The question here was which of the 14 crystals that contain oxygen reaches a volume per atom of 18.825 Å³ to within 0.200 Å³. I used optB86b-vdW in VASP 6.6.1 and calculated the candidates one after the other.

The candidates and their known mean atomic mass are given in the following table.

\begin{tabular}{lrr}
\hline
candidate & structure & mean atomic mass (u) \\
\hline
HfSnO4 & I4\_1/a & 60.2 \\
CaO & rock salt & 28.0 \\
Ta2O5 & Cmmm & 63.1 \\
KNbO3 & R-3 & 36.0 \\
CdHg3O4 & Pm & 97.3 \\
Sr2TiSnO6 & Pmm2 & 43.8 \\
TiCdSeO2 & P4/mmm & 54.2 \\
CuPtSeO & R3m & 88.4 \\
HfSn3O8 & I-42m & 55.2 \\
ZnPtSeO & R3m & 88.9 \\
SiGeN2O & Cc & 28.9 \\
PbO & Pmn2\_1 & 111.6 \\
SiO2 & rutile & 20.0 \\
TaVO5 & P2\_1/m & 44.6 \\
\hline
\end{tabular}

My choice was guided by a trend in earlier results for crystals that contain oxygen: those with a higher mean atomic mass mostly also have a larger volume per atom. I started with Ta2O5, which gave 13.985 Å³. This was too low, so I chose a crystal with a higher mean atomic mass next: PbO, whose mean atomic mass is 111.6 u. It gave 18.791 Å³. That meets the target of 18.825 Å³ within the tolerance, so this is the crystal I wanted, found after two runs.